**The minimum direct gap of Ba2YNbO6 (Fm-3m) as a function of strain along [111] under uniaxial stress**

At what strain along [111] under uniaxial stress does the minimum direct gap of Ba2YNbO6 (Fm-3m) reach 2.92 eV within 0.01 eV? Runs with PBE in ABINIT settle this. Structural relaxation preceded these calculations and used PBEsol. Calculations are available only at -4.5, -3, -1.5 and 0 %, so the answer must be chosen from these settings.

Starting at 0 % gives 3.08 eV.

The value from the first run, made at a limiting setting, exceeds the target. The search therefore continues on the only side left, where −3 % gives 2.92 eV.

This agrees with the target of 2.92 eV within the tolerance, so the search ends after two runs.